Candidates: 10 crystals of four elements. Wanted: a formation energy of -1.45 eV/atom, allowing 0.09 eV/atom. Each is calculated in turn with PBE in VASP. From previous calculations, the mean nearest-neighbour distance of each candidate is as follows.

\begin{tabular}{lrr}
\hline
candidate & structure & mean nearest-neighbour distance (Å) \\
\hline
Sr2PtS2O2 & Imm2 & 2.283 \\
Al6Ga2P7N & Cm & 2.236 \\
LiInCuS3 & Imm2 & 2.391 \\
HfTiCN & C2/m & 2.171 \\
AlGa3SbAs3 & Cm & 2.509 \\
HfTi2NbO8 & C222 & 1.993 \\
CaCdPCl & Pmm2 & 2.628 \\
GeSnTe2O2 & Cmmm & 2.385 \\
Sr2ZrRuO6 & P4/mcc & 2.146 \\
AlGaB2N4 & P3m1 & 1.655 \\
\hline
\end{tabular}

For crystals of four elements, a larger mean nearest-neighbour distance has mostly gone with a higher formation energy in earlier results. This guides the choice here.

Run 1: LiInCuS3, with a formation energy of -0.36 eV/atom. Going to a smaller mean nearest-neighbour distance because the value is too high: Sr2ZrRuO6, mean nearest-neighbour distance 2.146 Å, result -2.55 eV/atom. Linear estimate from the last two results: target near a mean nearest-neighbour distance of 2.269 Å. Closest remaining candidate is Sr2PtS2O2 (2.283 Å). Result: -1.42 eV/atom. Match found: this is the crystal that was looked for. Search closed.